For SnO (Cmc2_1), we look for the pressure that gives a minimum direct gap of 1.98 eV within 0.02 eV. Each run is a calculation with HSE06@PBE in GPAW. The calculations use structures that had previously been relaxed with rev-vdW-DF2. Runs are available at 0, 2, 4 and 6 GPa and at no other settings.

We begin at 0 GPa and obtain 2.40 eV.

An initial value above the target, obtained at the limit of the range, left settings on only one side to try. Next was 2 GPa: 2.18 eV.

A linear estimate from the last two runs places the target near 3.8 GPa. We therefore run at 4 GPa, the closest setting available, and obtain 2.03 eV.

The direction is correct, yet the step was too small. We proceed to 6 GPa and obtain 1.92 eV.

The search ends without a setting that meets the tolerance. Between the neighbouring settings 4 GPa and 6 GPa the result passes the target of 1.98 eV, yet both results lie outside the tolerance. The best available is 4 GPa, which gives 2.03 eV, and a straight-line estimate puts the target at about 4.9 GPa.